Among 14 crystals that contain tungsten, the one with a density of states near the Fermi level of 0.76 states/eV per atom, within 0.02 states/eV per atom, is sought. The density of states near the Fermi level is calculated for one candidate at a time, with revPBE in FLEUR MaX-R8.1. A separate method, PBE, was used earlier to relax the structures. The mean atomic mass is already known for each candidate. It is listed below.

| candidate | structure | mean atomic mass (u) |
|---|---|---|
| Nb3W2Mo | P3m1 | 124 |
| CrWMo2N4 | P-3m1 | 60 |
| Zr2TiWSi4 | Pm | 66 |
| TiWN | P3m1 | 82 |
| TaW | Cmmm | 182 |
| Zr2Nb2WC5 | R-3m | 61 |
| V2CrWN4 | P-3m1 | 49 |
| TaW | CsCl type | 182 |
| HfWN2 | P-6m2 | 98 |
| VWC | Pmn2_1 | 82 |
| WP | WC type | 107 |
| Zr3W3Bi2 | R32 | 155 |
| WN | WC type | 99 |
| Nb2WC3 | P-3m1 | 68 |

Earlier results for crystals that contain tungsten show that those with a higher mean atomic mass mostly have a higher density of states near the Fermi level. This is used to guide the choice. The first choice is Nb3W2Mo, with a result of 0.65 states/eV per atom. Too low a value is found. Next comes Zr3W3Bi2, whose mean atomic mass is higher, at 155 u. The result is 0.49 states/eV per atom. The rule of thumb fails for Zr3W3Bi2. Its result lies further from the target. The mean atomic mass alone is not enough. The search proceeds. As the result is too low, the search moves to a higher mean atomic mass, choosing TaW (Cmmm) (182 u). This gives 0.76 states/eV per atom. The target of 0.76 states/eV per atom is met by this crystal. The search stops here.